**Target formation energy: a search over crystals of space group Pm**

Among 13 crystals of space group Pm, which reaches a formation energy of −1.77 eV/atom to within 0.02 eV/atom? Calculations with GPAW 26.7.0 at the PBEsol level, one crystal at a time, decide it.

The mean atomic mass is already known for all candidates:

| candidate | mean atomic mass (u) |
|---|---|
| Zr4HfAlN6 | 55 |
| AlHg2Pd | 134 |
| VCo3Ni2SiGe2 | 58 |
| Co2Sb2PS | 71 |
| ZnHg3TeSe2S | 123 |
| Ag4AuPdSn2 | 122 |
| Zn2BeHgTe4 | 106 |
| ZrTa3Si3Ge | 99 |
| MgZn4Hg3S8 | 72 |
| PtSn3Te2Se3S3 | 95 |
| NiPdIr2Si4 | 83 |
| Zn3HgSeS3 | 71 |
| Ga2In2Bi3Sb | 140 |

Among crystals of space group Pm, a higher mean atomic mass has mostly gone with a higher formation energy in earlier results. The choice follows this. Starting with ZnHg3TeSe2S, the formation energy comes out as −0.27 eV/atom. Above the target, hence Zr4HfAlN6 next, whose mean atomic mass of 55 u is lower. Result: −1.76 eV/atom. This lies close enough to the target of −1.77 eV/atom, which makes this crystal the answer.